Calculations with GFN1-xTB in tblite 0.8.0 were made to find at which pressure the lattice parameter c of GaAlP2 (P3m1) would come to 6.4320 Å, with a tolerance of 0.0030 Å. Only the settings 0, 0.5, 1, 1.5 and 2 GPa were open to calculation.

The search began at 0 GPa, where the value came out at 6.4895 Å.
The current result was too high. As pressure usually shortens the lattice parameters, the setting was moved to 1 GPa, where the value came out at 6.4589 Å.
By a linear estimate through the last two points, the target lay at about 1.88 GPa. At 2 GPa, the nearest setting that could be used, the result was 6.4307 Å.
This lay within the tolerance of the target, and the search ended there after three runs.